Calculations with PBEsol, run in the unnamed code, were set up to find the pressure at which the mean nearest-neighbour distance of CaCuO2 (P4/mmm) reached 2.0149 Å, give or take 0.0030 Å. Only a fixed set of settings was available for the simulations: 0, 5, 10 and 20 GPa.

The first run, at 0 GPa, gave 2.0499 Å. With the current value too high, the search drew on a basic fact: pressure usually brings the atoms closer together. Following it, the next run was made at 5 GPa and gave 2.0304 Å. A linear estimate from the last two runs put the target near 9.0 GPa, so the run was made at 10 GPa, the closest setting available. It gave 2.0137 Å. The value was within the tolerance of the target, which ended the search after three runs.

For reference, the runs appear below in the sequence in which they were performed.

\begin{tabular}{lr}
\hline
pressure (GPa) & mean nearest-neighbour distance (Å) \\
\hline
0 & 2.0499 \\
5 & 2.0304 \\
10 & 2.0137 \\
\hline
\end{tabular}